# Searching among crystals that contain bismuth for a target Young's modulus

Looking for a Young's modulus of 63.74 GPa within 3.00 GPa among 11 crystals that contain bismuth, calculating one candidate at a time with SevenNet-l3i5 in SevenNet 0.13.0. Each candidate's formation energy is known from previous calculations and listed below.

| candidate | structure | formation energy (eV/atom) |
|---|---|---|
| V4Fe4Bi3As | P-43m | 0.118 |
| TlBiSeS | P4/mmm | −0.243 |
| Mn2Cu2BiAs | P4mm | 0.137 |
| Cr3NiBi4 | P-3m1 | 0.275 |
| LaTi2BiO6 | P4/mmm | −2.609 |
| BaMg2Bi2 | P-3m1 | −0.612 |
| SrMg2Bi2 | P-3m1 | −0.559 |
| NbCu2BiO6 | R-3 | −1.308 |
| Ge3Bi2Te3Se3 | C2/m | −0.161 |
| Bi8TeSe3O8 | C2/m | −0.964 |
| TiAlBi2O6 | P4/mmm | −1.981 |

For crystals that contain bismuth, past results show formation energy and Young's modulus mostly moving in opposite directions: a higher formation energy, a lower Young's modulus. That steers the search.

Starting with TiAlBi2O6: 165.80 GPa.

Too high, so we chose Cr3NiBi4, with a higher formation energy of 0.275 eV/atom. It gives 51.28 GPa.

The linear estimate points to a formation energy of about 0.030 eV/atom. Closest among the rest is V4Fe4Bi3As, with 0.118 eV/atom. Result: 62.37 GPa.

V4Fe4Bi3As meets the target with 62.37 GPa, after three runs.